The goal is a volume per atom of 16.48 Å³ for K2Cd2O3 (P2_1/c), within 0.20 Å³. We vary the share of Cd replaced by Zn and calculate with PBEsol in VASP. Calculations are available only at 0, 25, 50, 75 and 100 %.

The search begins at 0 %, with a result of 18.13 Å³. The search began at an end of the available settings. That result exceeds the target. The next candidate is 25 %, on the only side left. It yields 17.30 Å³. A linear estimate from the last two runs gives about 50 %. We run at 50 %, the closest setting, and obtain 16.39 Å³. The target is reached within the tolerance. In total, three runs were made.